The aim here is to find the biaxial strain in the (0001) plane at which Ta2Ni3Ru2Si8 (R3m) has a mean nearest-neighbour distance of 2.414 Å to within 0.001 Å. We address this with MACE-MPA-0 in MACE. Runs are available at 0, +0.5, +1 and +1.5 % and at no other settings.

A first run at 0 % returns 2.407 Å. The value so far is too low. Since stretching a crystal usually moves its atoms apart, the next run moved to +0.5 %, which gave 2.411 Å. Following a straight line through the two most recent runs, we expect the target around +0.88 %. At +1 %, the nearest available setting, we obtain 2.414 Å. The result falls within the tolerance, so this setting is the one we keep.